Sought: the pressure at which BaSrZrTiO6 (Pmmm) has a density of 5.654 g/cm³, within 0.010 g/cm³. Calculated with PBE in VASP. No settings other than 0, 2, 4, 6 and 8 GPa are available for runs.

The search starts at 0 GPa, with a result of 5.550 g/cm³. The value so far is too low. Since pressure raises the density, the next run uses 4 GPa, which gives 5.685 g/cm³.

The target lies between the results at 0 GPa and 4 GPa, so 2 GPa is next. It gives 5.619 g/cm³. The search ends without a match. The results for 2 GPa and 4 GPa, which are neighbours, bracket 5.654 g/cm³, yet both fall outside the tolerance. The closest is 4 GPa at 5.685 g/cm³, and linear interpolation puts the target near 3.1 GPa.

The table below gives every run in order of execution.

| pressure (GPa) | density (g/cm³) |
|---|---|
| 0 | 5.550 |
| 4 | 5.685 |
| 2 | 5.619 |